Selecting from crystals of two elements by maximum zone-centre phonon frequency without LO shift

Among 9 crystals of two elements, we look for one with a maximum zone-centre phonon frequency without LO shift of 280 cm⁻¹, within 5 cm⁻¹. The maximum zone-centre phonon frequency without LO shift is calculated with PET-OMAD-S using UPET 0.3.1, for one candidate after another. Each candidate's mean atomic mass is known in advance. The values are as follows.

```
candidate    structure  mean atomic mass (u)
GaIr         CsCl type                 131.0
Al5Cd             P2/m                  41.2
Pt5Te4          P2_1/c                 165.1
LuRh2      cubic Laves                 126.9
Al5Ga2            C2/m                  39.2
Re5As4            I4/m                 136.7
TiAl4           I4/mmm                  31.2
Ga9Pb               C2                  83.5
WSi2            I4/mmm                  80.0
```

The choice is guided by earlier results for crystals of two elements. In these, a higher mean atomic mass mostly comes with a lower maximum zone-centre phonon frequency without LO shift.

For the first candidate, Ga9Pb, the maximum zone-centre phonon frequency without LO shift is 185 cm⁻¹.

Below the target: a lower mean atomic mass is needed, and TiAl4, at 31.2 u, gives 291 cm⁻¹.

Joining the last two results with a straight line points to a mean atomic mass near 36.6 u. The closest remaining candidate is Al5Ga2, at 39.2 u, which yields 301 cm⁻¹.

The rule of thumb does not hold for Al5Ga2, whose result lies further from the target. Clearly more than the mean atomic mass counts here, and we continue. To bring the value down I go to a higher mean atomic mass: Al5Cd at 41.2 u gives 281 cm⁻¹.

With this result the search ends: this crystal is the one that was looked for.